For BaSnO3 (cubic perovskite), which pressure gives a lattice parameter a of 4.09 Å, within 0.01 Å? We answer this with calculations in VASP, using r2SCAN+D3(BJ). Runs are possible at 0, 5, 10 and 20 GPa and at no other settings.

The search starts at 0 GPa. The result there is 4.12 Å. The value so far is too high. Since pressure usually shortens the lattice parameters, the next setting to try is 5 GPa, which gives 4.08 Å.

Since this is close enough to 4.09 Å, the search ends at this point. If we interpolate between the runs, the value of exactly 4.09 Å corresponds to about 3.75 GPa.